Question for this entry: which of the 11 crystals that contain gallium reaches a maximum zone-centre phonon frequency without LO shift of 466.50 cm⁻¹ (within 20.00 cm⁻¹)? Each candidate gets its own PET-OMAD-S calculation in UPET.

Candidates with their mean atomic mass, known in advance:

```json
[
  {"candidate": "Ga6As", "structure": "R-3m", "mean atomic mass (u)": 70.47},
  {"candidate": "AlGaSbP", "structure": "Pmm2", "mean atomic mass (u)": 62.36},
  {"candidate": "GaIn4As4N", "structure": "I-4m2", "mean atomic mass (u)": 84.27},
  {"candidate": "GaIn4CuS8", "structure": "F-43m", "mean atomic mass (u)": 60.64},
  {"candidate": "GaRh", "structure": "CsCl type", "mean atomic mass (u)": 86.32},
  {"candidate": "Sc2Al3Ga2N7", "structure": "Cm", "mean atomic mass (u)": 29.17},
  {"candidate": "Ga3SbAsP", "structure": "Imm2", "mean atomic mass (u)": 72.80},
  {"candidate": "GaSb", "structure": "P4/mmm", "mean atomic mass (u)": 95.74},
  {"candidate": "GaAuO2", "structure": "R-3m", "mean atomic mass (u)": 74.67},
  {"candidate": "Sc2GaInN4", "structure": "P3m1", "mean atomic mass (u)": 41.31},
  {"candidate": "Ga2AsN", "structure": "P-4m2", "mean atomic mass (u)": 57.09}
]
```

I go by a trend among crystals that contain gallium: a higher mean atomic mass usually comes with a lower maximum zone-centre phonon frequency without LO shift.

First run: GaRh, with a maximum zone-centre phonon frequency without LO shift of 190.14 cm⁻¹. That falls short, so I went to a lower mean atomic mass with Ga2AsN (57.09 u): 470.95 cm⁻¹. This is within tolerance, so the search ends here after two runs.